At which strain along [100] under uniaxial stress the transverse strain of Si4GeSnN8 (Pm) reaches -0.261 %, within 0.030 %, is determined below by a series of GFN1-xTB calculations in tblite. The available runs are restricted to the settings -1, -0.5, +0.5 and +1 %.

The initial run is made at -0.5 % and gives 0.126 %.

The last value was too high. Because a crystal that is stretched in one direction usually shrinks across it, the search continued at +1 %, where the value is -0.259 %. The result agrees with the target of -0.261 % within the tolerance, so no further run is needed.